# Mean nearest-neighbour distance of Mg4CdO5 (Immm) as a function of share of Mg replaced by Ca

Using MACE-MPA-0 in MACE 0.3.16, I searched for the share of Mg replaced by Ca at which Mg4CdO5 (Immm) has a mean nearest-neighbour distance of 2.315 Å, within 0.010 Å. Calculations are possible at 0, 25, 50, 75 and 100 % only, and at no other setting.

The first run, at 50 %, gives 2.224 Å. Since the result is too low and one run cannot show the direction, I ran a second calculation at 100 %. The result is 2.397 Å. Drawing a straight line through the last two points puts the target at about 76 %. At 75 %, the closest available setting, the result is 2.308 Å. The result meets the target of 2.315 Å within the tolerance, so the search ends after three runs.